We want to find, among 12 crystals of three elements, a crystal with an estimated Vickers hardness of 12 GPa, allowing 1 GPa either way. The estimated Vickers hardness is calculated one candidate after another with LDA in the unnamed code.

For each candidate, the mean nearest-neighbour distance has been calculated before, and we gather these values in the table below.

```
candidate        mean nearest-neighbour distance (Å)
Ga2BP3 (Cc)                                   2.0845
SiSn3C4 (P-43m)                               2.0035
B4P3N (Cm)                                    1.7670
Al2AsP (P3m1)                                 2.3806
In4SbN3 (P-43m)                               2.2687
Si3SnC4 (P-43m)                               1.9252
Si2Ge3C (I-4m2)                               2.2145
Ga2AsP (R3m)                                  2.3575
In4PN3 (P-43m)                                2.2112
Si2Sn3C (I-4m2)                               2.4066
In4As3P (P-43m)                               2.5671
Ga4PN3 (P-43m)                                2.0126
```

For crystals of three elements, earlier results indicate that mean nearest-neighbour distance and estimated Vickers hardness mostly run against each other. A larger mean nearest-neighbour distance tends to mean a smaller value of estimated Vickers hardness, and we let this steer the search. Beginning with Si2Ge3C, we find 10 GPa. This is too low, so we turn to a crystal with a smaller mean nearest-neighbour distance: In4PN3, whose mean nearest-neighbour distance is 2.2112 Å. It gives 7 GPa. This time the rule of thumb fails: In4PN3 lies further from the target than before, so the mean nearest-neighbour distance cannot be all that counts. The search continues. Since the result is too low, we choose Ga2BP3, whose mean nearest-neighbour distance of 2.0845 Å is smaller. The calculation gives 12 GPa. With this result the search ends, since the crystal matches the target of 12 GPa.